Which of the crystals of four elements has the wanted minimum direct gap

The search covers 9 crystals of four elements. The goal is a minimum direct gap of 0.953 eV, within 0.200 eV. Each candidate is calculated in turn with HSE06@PBE in GPAW. The structures were not relaxed with the method used here. They were relaxed with LDA first.

The mean atomic mass of each candidate is already known:

| candidate | mean atomic mass (u) |
|---|---|
| Mg2SiGeN4 (Pc) | 25.7 |
| Al3In3As5P (P3m1) | 69.2 |
| Mg2ZrSnO6 (P4/mmm) | 35.5 |
| TaAlGe2O6 (Fm-3m) | 44.9 |
| Ba3SrTa2O9 (P-3m1) | 67.0 |
| BaCdSbF (P4/nmm) | 97.6 |
| ZrGe2SnO6 (P4/mmm) | 45.1 |
| AlGa2InAs4 (Cm) | 72.6 |
| Zn4Si3GeSb8 (P-4) | 87.0 |

Earlier results for crystals of four elements show that a higher mean atomic mass mostly goes with a smaller minimum direct gap. This guides the choice among the candidates.

AlGa2InAs4 goes first and gives 1.281 eV. That is too high. The next candidate has a higher mean atomic mass. It is Zn4Si3GeSb8, at 87.0 u, and it gives 0.855 eV. This is the crystal that was sought. The search ends.